**A search of crystals of two elements for a chosen maximum zone-centre phonon frequency without LO shift**

The question is which of 12 crystals of two elements has a maximum zone-centre phonon frequency without LO shift of 1375.28 cm⁻¹, within 20.00 cm⁻¹. The maximum zone-centre phonon frequency without LO shift is calculated with optB88-vdW in SIESTA, one candidate at a time.

For each candidate, the table gives the mean atomic mass, which is known in advance.

| candidate | structure | mean atomic mass (u) |
|---|---|---|
| BN | Fmm2 | 12 |
| GaP | Fmm2 | 50 |
| NbN | WC type | 53 |
| Na2Te | antifluorite | 58 |
| K2Te | antifluorite | 69 |
| ZrS2 | CdI2 type | 52 |
| RuO2 | rutile | 44 |
| Ag3Au | Cu3Au type | 130 |
| HgS | wurtzite | 116 |
| NbMo | CsCl type | 94 |
| MoB | Cmcm | 53 |
| Cu2O | Pn-3m | 48 |

Among crystals of two elements, a higher mean atomic mass has generally gone together with a lower maximum zone-centre phonon frequency without LO shift in earlier results, which helps to decide which candidate to try. The crystal MoB comes first, and its maximum zone-centre phonon frequency without LO shift turns out to be 657.86 cm⁻¹. As the result is too low, the search moves to a lower mean atomic mass and takes BN (12 u), which comes out at 1366.51 cm⁻¹. With this the result falls inside the tolerance, which identifies the crystal that was looked for.